We look for a density of states near the Fermi level of 0.63 states/eV per atom, within 0.02 states/eV per atom, among 17 films that contain silicon. Each candidate is calculated separately. The method is PBE, the program GPAW. The mean nearest-neighbour distance of every candidate is known from earlier calculations. Here they are.

```
candidate,crystal structure,film,mean nearest-neighbour distance (Å)
W3Si5Ge(010),Fmm2,20.7 Å,2.5758
TiTaSi2Ge2(100),C2,8.6 Å,2.6060
BaSi(100),–,"8 Å, Ba at the surface",2.9250
HfTi2Si3(010),–,"13 Å, Hf at the surface",2.6394
HfPtSi2(010),Pmc2_1,13.6 Å,2.5478
Si6GeC(11-20),P3m1,5.5 Å,2.1863
MnSi(001),P2_13,4.5 Å,2.3623
TiWSi2(010),P-6m2,5.9 Å,2.5076
Pd2SiGe(100),Pmma,7.3 Å,2.5049
CoNiSi2As2(11-20),R3m,4.1 Å,2.2732
HfTiSiC(010),Pmc2_1,9.6 Å,2.2455
LaRhSi3(100),I4mm,4.3 Å,2.5585
VCo2NiSi2(100),Pmn2_1,7.3 Å,2.2570
BaLi2Si(100),Pmmn,7.0 Å,2.7917
TaSiC2(11-20),P6_3mc,6.4 Å,1.9058
Co2NiSi6(100),Immm,5.7 Å,2.3129
Pt2Si3(0001),P6_3/mmc,12.1 Å,2.4517
```

The mean nearest-neighbour distance helps us here. In earlier results for films that contain silicon, crystals with a larger mean nearest-neighbour distance mostly also had a higher density of states near the Fermi level. The first candidate is Si6GeC(11-20). Its density of states near the Fermi level comes out as 0.28 states/eV per atom. Too low. We need a larger mean nearest-neighbour distance, so we take HfTi2Si3(010) (2.6394 Å). It gives 0.62 states/eV per atom. This is the crystal we want. It took two runs to find it.